A hunt through point defects in crystals that contain barium for a given defect formation energy

Among 13 point defects in crystals that contain barium, we seek one whose defect formation energy is 9.0 eV, within 0.5 eV. Calculations with PBEsol in Quantum ESPRESSO check the candidates one at a time. Earlier calculations supply one number per candidate: its outward shift of the neighbours. The table gives these numbers.

| candidate | crystal structure | defect | mean outward shift of neighbours (Å) |
|---|---|---|---|
| Ba3HfTi2O9 | Cmm2 | O vacancy (next to 1 Hf and 1 Ti), cell of 29 atoms | 0.103 |
| BaPd2 | cubic Laves | Ba vacancy, cell of 23 atoms | -0.067 |
| BaTi2Sb2S | P4/mmm | Ti vacancy, cell of 23 atoms | -0.074 |
| BaSrTi2O6 | I4mm | Ti vacancy, cell of 29 atoms | 0.110 |
| Ba2Mg | I4/mcm | Mg vacancy, cell of 23 atoms | 0.028 |
| BaSe | rock salt | Ba vacancy, cell of 31 atoms | 0.131 |
| Ba3TiFe2O9 | P-3m1 | Fe vacancy (site 3 of 3), cell of 29 atoms | 0.136 |
| BaRh2As2 | I4/mmm | Ba vacancy, cell of 24 atoms | -0.023 |
| BaSr2Ti3O9 | P-3m1 | Sr vacancy, cell of 29 atoms | 0.036 |
| BaSrZrNbO6 | F-43m | Ba vacancy, cell of 39 atoms | 0.074 |
| Ba3CdF8 | Pm | Ba vacancy (site 1 of 3), cell of 23 atoms | 0.219 |
| Ba2ZrTiO6 | Fm-3m | Ti-on-Ba antisite, cell of 30 atoms | -0.042 |
| Ba2ZnGe2O7 | P-42_1m | O vacancy (next to 1 Ge), cell of 23 atoms | -0.095 |

The choice follows a trend seen in earlier results for point defects in crystals that contain barium. In these crystals, the defect formation energy mostly rises with the outward shift of the neighbours. A larger outward shift of the neighbours usually means a higher defect formation energy.

The search begins with the Ba vacancy in BaRh2As2. The calculation gives 2.5 eV. The result is below the target. We turn to a crystal with a larger outward shift of the neighbours: the Ti vacancy in BaSrTi2O6, at 0.110 Å. Its result is 15.0 eV. A straight line through the last two results puts the target at an outward shift of the neighbours of about 0.046 Å. Of the crystals left, the Sr vacancy in BaSr2Ti3O9 comes closest, at 0.036 Å. It gives 9.0 eV. So the search has found its crystal. It took three runs.